The goal is a minimum direct gap of 2.931 eV for SiC5 (P3m1), with a tolerance of 0.020 eV, and the setting we vary is the biaxial strain in the (0001) plane. Each run is a PBEsol calculation in SIESTA 5.4.2. Runs exist for -1.5, -0.75, 0, +0.75 and +1.5 %. Those are the only settings we can pick from.

We start at 0 % and get 3.126 eV. We're above the target, and from one run we can't see which way to go. The next run, at +1.5 %, gives 3.255 eV. Using a straight line through the two latest runs, we'd expect the target at about -2.27 %. We run the nearest setting, -1.5 %, and get 2.944 eV. This result is within the tolerance, which ends the search.

To keep track, the table below lists every run so far in the order it was carried out.

```
strain (%),minimum direct gap (eV)
0,3.126
1.5,3.255
-1.5,2.944
```